### The strain along [0001] under uniaxial stress at which In2AsN (R3m) reaches a set uniaxial stress

The target is a uniaxial stress of 0.95 GPa for In2AsN (R3m), with a tolerance of 0.20 GPa. The setting varied is the strain along [0001] under uniaxial stress. Each run uses MACE-MPA-0 in MACE. Calculations are available only at -2, -1, +1 and +2 %.

The first run is at +2 %. It gives 2.04 GPa. A result that is too high calls for a change of setting. The change is chosen because more stretching needs more tensile stress. +1 % is taken next. It yields 1.02 GPa. The result matches the target of 0.95 GPa within the tolerance. No further run is needed.